The maximum zone-centre phonon frequency without LO shift of 11 crystals of space group Cm is calculated one candidate at a time, with PET-OMAD-S in UPET, until one comes within 10.00 cm⁻¹ of 569.83 cm⁻¹.

Earlier calculations give the following values of mean nearest-neighbour distance for the candidates.

```
candidate,mean nearest-neighbour distance (Å)
Si6Ge5Sn,2.39
Cu3Ag2Pt,2.60
Ga2SbAs2P,2.41
Al2GaIn2P5,2.40
Nb2As3P,2.57
Al4Ga4P7N,2.25
TaNbWP3,2.47
TaNb2Al7Cu,2.67
Ga2In4As3P3,2.49
Cd6HgTe6Se,2.76
AlGaInN3,1.94
```

The choice was guided by a trend found in earlier results for crystals of space group Cm: where the mean nearest-neighbour distance is larger, the maximum zone-centre phonon frequency without LO shift is mostly lower.

The first calculation, for Ga2In4As3P3, yields a maximum zone-centre phonon frequency without LO shift of 325.20 cm⁻¹. To raise the result, a candidate with a smaller mean nearest-neighbour distance is selected: Al4Ga4P7N (2.25 Å), giving 576.43 cm⁻¹. With a value of 576.43 cm⁻¹, Al4Ga4P7N meets the target of 569.83 cm⁻¹. The search required two runs.